The task is to bring the density of Na4TlBrCl4 (R-3m) to 3.9 g/cm³, within 0.1 g/cm³, by changing the share of Cl replaced by F. Each run is a PBEsol calculation in VASP. Only a fixed set of settings can be used. These are 0, 12.5, 62.5, 87.5 and 100 %.

Our first calculation is at 12.5 %. It yields 3.6 g/cm³.

This is too low. One run does not show which way to go, so we try 87.5 %. It gives 4.3 g/cm³.

Fit a straight line to the last two points. It predicts the target at about 45 %. So we try 62.5 %, which gives 4.0 g/cm³.

This is close enough to 3.9 g/cm³. The search ends after three runs.